The aim is to find, among 9 crystals of two elements, one with a bulk modulus of 45.6 GPa, within 2.0 GPa. Candidates are calculated one at a time with PBE+U in VASP.

Values of the volume per atom from earlier calculations are collected below for all candidates.

```
candidate,volume per atom (Å³)
ZnSe (zinc blende),23.16
CuI (zinc blende),28.83
CuCl (zinc blende),20.30
HgSe (zinc blende),30.83
WO3 (Cmcm),14.37
MgSe (zinc blende),26.90
Cu2S (Pn-3m),20.42
Cu2O (Pn-3m),13.09
CdSe (zinc blende),29.82
```

The choice is guided by earlier results for crystals of two elements: those with a larger volume per atom mostly have a lower bulk modulus.

The first candidate is CuI, with a bulk modulus of 32.3 GPa. MgSe follows, as its volume per atom of 26.90 Å³ is smaller and the last result was too low. The result is 45.4 GPa. The search is complete, since this crystal's result is within the tolerance.